# Target mean nearest-neighbour distance of BaSe (rock salt) via control of pressure

This search determines the pressure that brings the mean nearest-neighbour distance of BaSe (rock salt) to 3.2506 Å, within 0.0040 Å. Calculations use PBEsol and are performed in VASP. Runs are available only at the following settings: 0, 1, 2 and 4 GPa.

First run: setting 0 GPa, result 3.2749 Å. Because pressure usually brings the atoms closer together, and the value obtained so far is too high, the search moves to 1 GPa. This run gives 3.2494 Å. The tolerance is met. No further runs are made. Interpolation between the runs gives exactly 3.2506 Å at about 0.95 GPa.